**Finding a crystal with a wanted density of states near the Fermi level among crystals that contain iron**

Among 13 crystals that contain iron, we want one with a density of states near the Fermi level of 0.929 states/eV per atom, accepting a deviation of up to 0.040 states/eV per atom. The candidates are run one by one with LDA in CP2K. We did not relax the structures with the same method. They had been relaxed with PBEsol before these calculations. The candidates and their known mean atomic mass are listed in the table.

```
candidate         structure  mean atomic mass (u)
LaFeSi               P4/nmm                    74
MnFe3N               P4/mmm                    47
TiFe2BiO6                R3                    46
FeNiP4                 P2/m                    40
Fe2Co                   R32                    57
GaFe                  P2_13                    63
CrFeP2                P-3m1                    42
FePb                  P2_13                   132
GaFeCo2             Heusler                    61
CrFeAs2               P-3m1                    64
AlFe3                 Fm-3m                    49
Fe4Co                  I4/m                    56
LaFeO3     cubic perovskite                    49
```

For crystals that contain iron, previous results suggest that the mean atomic mass and the density of states near the Fermi level tend to rise together: a higher mean atomic mass mostly means a higher density of states near the Fermi level. The search makes use of this. We started with Fe4Co, which gives 0.554 states/eV per atom. That is too low, so the next candidate should have a higher mean atomic mass. We chose LaFeSi, whose mean atomic mass is 74 u, and it gives 0.907 states/eV per atom. This crystal meets the target within the tolerance, so no further candidates were needed after two runs.